## Finding the biaxial strain in the (010) plane that gives PtMo (Pmma) the wanted product of resistivity and mean free path

Goal: the biaxial strain in the (010) plane that brings the product of resistivity and mean free path of PtMo (Pmma) to 9.20 ×10⁻¹⁶ Ω m², within 0.02 ×10⁻¹⁶ Ω m². Each run is a calculation with PBEsol in the unnamed code. For reference, the settings that can be run are 0, +0.75, +1.5 and +2.25 %. Values in between cannot be computed directly.

The first run, at 0 %, gives 8.90 ×10⁻¹⁶ Ω m². The value from the first run, taken at an end of the range, was too low. The settings left to try all lie on the same side of it. Of these, +1.5 % is next, with a result of 9.30 ×10⁻¹⁶ Ω m². Between 0 % and +1.5 % the value passes the target, so +0.75 % is next. It gives 9.20 ×10⁻¹⁶ Ω m². With this result inside the tolerance, the search is complete after three runs.